At which share of P replaced by Sb does the Poisson's ratio of LiZnP (half-Heusler) attain 0.2042, within a tolerance of 0.0030? This question is addressed by PBEsol calculations in VASP 6.6.1. Calculations could be carried out only at 0, 25, 50, 75 and 100 %.

We begin at 75 %, which gives 0.2316. This value is too high, and since a single run does not indicate the direction of change, a second run is made at 100 %. It gives 0.2460.

The straight line through the preceding two runs meets the target at roughly 27 %. At the nearest available setting, 25 %, the result is 0.2062. This falls within the tolerance, and the search is accordingly concluded.